## Finding the strain along [001] under uniaxial stress that gives CdZnS2 (Cm) a target volume per atom

The task is to find the strain along [001] under uniaxial stress at which CdZnS2 (Cm) has a volume per atom of 22.24 Å³, to within 0.01 Å³. The calculations use Stillinger-Weber in LAMMPS. Our choice is restricted to -0.5, 0, +0.5 and +1 %, because these are the only settings at which a run can be done.

We begin with 0 %, which gives 22.19 Å³. The current value is too low, and since stretching a crystal usually gives it more volume, we choose +0.5 % for the next run. It yields 22.24 Å³. Since this lies within the tolerance, we stop here.